Which of the crystals of space group C2/m that contain oxygen has the wanted density

Among 10 crystals of space group C2/m that contain oxygen, I searched for a density of 8.29 g/cm³ within 0.10 g/cm³, running PBE in SIESTA for one candidate at a time.

Mean atomic mass is available for all candidates beforehand:

```
candidate   mean atomic mass (u)
HfZnO3                     58.37
Sr2ZrHfO6                  54.09
Ca2HfPtO6                  54.97
Hf6SiSnO16                 61.40
Ca2ZrPtO6                  46.25
In3Au5O4                  116.11
Mn2P2O7                    25.80
Ca2TiPtO6                  41.91
Na2RuO3                    32.51
SiGe3O8                    31.16
```

Previous results for crystals of space group C2/m that contain oxygen say that a higher mean atomic mass mostly means a higher density, at least within this group. The search relies on that.

I started with Ca2TiPtO6. Result: 6.02 g/cm³. Too low. Moving to a higher mean atomic mass, I ran Hf6SiSnO16 (mean atomic mass 61.40 u) and got 8.35 g/cm³. This crystal meets the target within the tolerance. Total: two runs.